The task is to determine at which strain along [001] under uniaxial stress the volume per atom of SiGeO4 (C2) comes to 15.68 Å³ within 0.01 Å³. Each run is a PBEsol calculation in VASP. Runs are available only at -1.5, -1, -0.5 and 0 %, and no intermediate settings may be used.

The first run, at -0.5 %, gives 15.78 Å³. At this stage the value is too high. It is known that stretching a crystal usually gives it more volume, and so the setting -1 % should bring the value closer to the target. The run gives 15.73 Å³.

The straight line through the two latest runs meets the target at about -1.50 %. Taking the nearest available setting, -1.5 %, we find 15.68 Å³. This is within the tolerance of the target, so the search ends here.